The question is at which share of Ge replaced by C the mean nearest-neighbour distance of Ge (diamond) reaches 1.554 Å, within 0.040 Å. Calculations with r2SCAN in the unnamed code are used to answer it. No settings other than 0, 25, 50, 87.5 and 100 % could be computed in this series.

Starting at 0 %, the calculation yielded 2.457 Å. Because the first run was made at the extreme setting and its result was too high, the search can proceed in one direction only. The run at 50 % followed and gave 1.978 Å. According to a linear estimate based on the last two runs, the target lies at about 94 %. The nearest possible setting is 100 %, and it gave 1.542 Å. The result agrees with the target of 1.554 Å within the tolerance, so no further runs are needed. The search took three runs.